We have 8 crystals of space group Cm that contain chlorine. We want one with a formation energy of -1.4755 eV/atom, give or take 0.0600 eV/atom. Each candidate is calculated separately with r2SCAN in GPAW 26.7.0. For each candidate, the mean atomic mass is already known. Here it is:

```
candidate     mean atomic mass (u)
Cs3P2Br7Cl2                   77.9
Ti4Pb2ClO9F                   47.3
Cs4As3Cl3                     86.3
BaMgCl2F2                     45.1
CsGeBr2Cl                     80.2
Cs4Bi2AsCl3                  113.1
CsGeBrCl2                     71.3
Ca2Fe2BrClO4                  37.1
```

We can lean on earlier results for crystals of space group Cm that contain chlorine. In those, the formation energy is mostly higher where the mean atomic mass is higher. So we pick candidates with that in mind.

1. The search begins with Ti4Pb2ClO9F. Its formation energy is -2.8016 eV/atom.
2. That is too low. So we want a crystal whose mean atomic mass is higher. We take Cs4As3Cl3, with a mean atomic mass of 86.3 u. It gives -1.2719 eV/atom.
3. A linear estimate from the last two points says the mean atomic mass should be about 81.1 u. The closest remaining candidate is CsGeBr2Cl, with 80.2 u. Its result is -1.4224 eV/atom.

That does it. CsGeBr2Cl gives -1.4224 eV/atom, which counts as -1.4755 eV/atom. We needed three runs.